Which of 12 crystals that contain lithium has a band gap of 1.3 eV, within 0.2 eV? We calculate the band gap with PBE in CP2K 2026.2, one candidate at a time. The atomic positions and cells were first relaxed with LDA.

For every candidate, we already know the mean atomic mass:

```json
[
  {"candidate": "Li2TaSbO6", "structure": "C2/m", "mean atomic mass (u)": 41.3},
  {"candidate": "NaLiTa2O6", "structure": "Cmmm", "mean atomic mass (u)": 48.8},
  {"candidate": "LiTaO3", "structure": "R3c", "mean atomic mass (u)": 47.2},
  {"candidate": "Li5Br2Cl3", "structure": "R-3m", "mean atomic mass (u)": 30.1},
  {"candidate": "Li2SeO3", "structure": "Cc", "mean atomic mass (u)": 23.5},
  {"candidate": "LiNbO3", "structure": "R3c", "mean atomic mass (u)": 29.6},
  {"candidate": "LiCdCo4Au2", "structure": "Pmmm", "mean atomic mass (u)": 93.6},
  {"candidate": "Li8GeO6", "structure": "P6_3cm", "mean atomic mass (u)": 14.9},
  {"candidate": "Li3AlMo2O6", "structure": "C2/m", "mean atomic mass (u)": 28.0},
  {"candidate": "NaLiZn3Te4", "structure": "F-43m", "mean atomic mass (u)": 81.8},
  {"candidate": "NaLiZn3Te4", "structure": "P-43m", "mean atomic mass (u)": 81.8},
  {"candidate": "Li3AlGa2O6", "structure": "C2/m", "mean atomic mass (u)": 23.6}
]
```

In crystals that contain lithium, mean atomic mass and band gap mostly move in opposite directions: a higher mean atomic mass goes with a smaller band gap. Earlier results show this, and we use it here.

For LiTaO3, the first candidate, the band gap is 3.9 eV. This is too high. So the next crystal should have a higher mean atomic mass. We take NaLiZn3Te4 (F-43m), with mean atomic mass 81.8 u. It gives 1.3 eV. That matches the target. The search stops here.